# Crystals of space group R-3 that contain oxygen screened by minimum direct gap

Here 12 crystals of space group R-3 that contain oxygen are searched for a minimum direct gap of 4.301 eV, within 0.100 eV. PBE runs in VASP 6.6.1 take them one after another. Below, the formation energy of each candidate, taken from earlier calculations.

| candidate | formation energy (eV/atom) |
|---|---|
| MoS3O12 | -0.649 |
| GaIn3O6 | -1.595 |
| Li6MoO6 | -2.039 |
| ZrCdB2O6 | -2.491 |
| LiBiO3 | -1.206 |
| ZrMnO3 | -2.568 |
| La4Hf3O12 | -3.543 |
| CaPtB2O6 | -2.058 |
| CaZrO3 | -3.323 |
| NaTaO3 | -2.653 |
| ZrTeH2O6 | -1.457 |
| AlGaBi2O6 | -1.756 |

Among crystals of space group R-3 that contain oxygen, those with a higher formation energy mostly have a smaller minimum direct gap, according to earlier results. The choice follows that.

LiBiO3 comes first, with a minimum direct gap of 1.299 eV. The last result is below the target, so the search moves to a lower formation energy. CaZrO3, with -3.323 eV/atom, gives 4.822 eV. Above target, so NaTaO3 is chosen for its higher formation energy of -2.653 eV/atom. It yields 4.676 eV. The last result is above the target, so the search moves to a higher formation energy. ZrCdB2O6, with -2.491 eV/atom, gives 4.310 eV. This is the crystal that was looked for.